ZnSiN2 (P3m1): biaxial strain in the (0001) plane needed for a given density

Target: density of 4.49 g/cm³ for ZnSiN2 (P3m1), within 0.01 g/cm³. Setting to vary: biaxial strain in the (0001) plane. Calculations with PBE+D3 in GPAW. The available settings are 0, +1.2, +2.4 and +3.6 %. Nothing in between can be run.

First run at 0 %: 4.75 g/cm³. +2.4 % is next, because stretching a crystal usually lowers its density and the value so far is too high. It gives 4.57 g/cm³. From a straight line through the last two results: about +3.5 %. Nearest setting, +3.6 %, gives 4.49 g/cm³. That is within the tolerance. We stop here.